At which share of O replaced by N does the distance to the site's neighbours of YAlO3 (P3m1) reach 1.770 Å, within 0.006 Å? We answer this with SevenNet-0 calculations in SevenNet. The choice of settings is limited to 0, 4.76, 8.33 and 16.67 %.

The first run, at 8.33 %, gives 1.835 Å.

The result exceeds the target. A second run at 4.76 % is needed to see the trend, and it yields 1.821 Å.

Still on the same side of the target, we go on to 0 %. This gives 1.769 Å.

This meets the target of 1.770 Å within the tolerance, and the search stops.